Using VASP with PBE, the search determines the share of Cl replaced by Br at which the volume per atom of K2WCl6 (Fm-3m) equals 29.623 Å³, within a tolerance of 0.300 Å³. Runs are possible only at the following settings: 0, 33.3, 50, 83.3 and 100 %.

The search begins at 50 %, where the calculation gives 30.392 Å³.

The value lies above the target. Since one run alone does not reveal the direction, a second run is made at 100 %, which gives 32.700 Å³.

Drawing a straight line through the two most recent results puts the target near 33 %, so the next run uses the closest available setting, 33.3 %, and obtains 29.498 Å³.

This meets the target within the allowed tolerance, and the search ends with three runs in total.